Calculations with LAK in VASP, made for one candidate at a time, are used to identify which of 11 crystals of space group R-3m has a minimum direct gap of 4.35 eV, within 0.06 eV. The geometries come from an earlier relaxation with PBEsol.

Listed below is the mean atomic mass of each candidate, known before the search.

```
candidate	mean atomic mass (u)
NaBiS2	74.02
Y2AlIn2N5	50.45
Cd2SeS	83.96
Y2Sc2AlN5	36.47
ZrTiO4	33.85
Ca2AsI	70.49
RbKI2O8	42.20
Ca2PI	59.51
Mg3ZnO4	25.29
AlIn3Cd2O8	51.73
Ca2SbI	82.20
```

Earlier results for crystals of space group R-3m show that those with a higher mean atomic mass mostly have a smaller minimum direct gap, and this guides the choice.

First in line is NaBiS2. Its calculated minimum direct gap is 2.33 eV. Too low a result leads to Mg3ZnO4, a candidate with a lower mean atomic mass (25.29 u). The calculation gives 4.37 eV. In total two runs were needed to find the crystal that was looked for.